### Picking one of the sheets that contain sulfur by its interlayer binding energy

The task is to find, among 11 sheets that contain sulfur, a crystal whose interlayer binding energy is 0.216 J/m² within 0.006 J/m². The calculations use PET-MAD-S 1.6+D3(BJ) in UPET. They are done one candidate at a time. For each candidate, earlier calculations provide the layer spacing. These values are collected below.

```
candidate,form,layer spacing (Å)
Bi2S3,"parallel, S over Bi",9.388
GaSbSe2S,"parallel, Se over S",9.935
GaS,"parallel, S over a hollow",7.721
HfS2,"parallel, S over Hf",5.972
ZrSeS,"turned 180°, S over S",6.066
GaInS2,"parallel, S over a hollow",7.931
SnSeS,"turned 180°, Se over Sn",6.078
PtS2,"parallel, S over Pt",5.328
GaInSeS,"turned 180°, S over Se",8.738
BiSbS3,"parallel, S over S",10.104
In2SeS,"parallel, Se over a hollow",8.244
```

Earlier results on sheets that contain sulfur help here. Where the layer spacing is larger, the interlayer binding energy is mostly lower. The next candidate is chosen on this basis.

The search begins with In2SeS, which gives 0.296 J/m². Above the target, so we move to a larger layer spacing. GaSbSe2S (9.935 Å) yields 0.214 J/m². The target was 0.216 J/m². This crystal meets it, so the search stops here.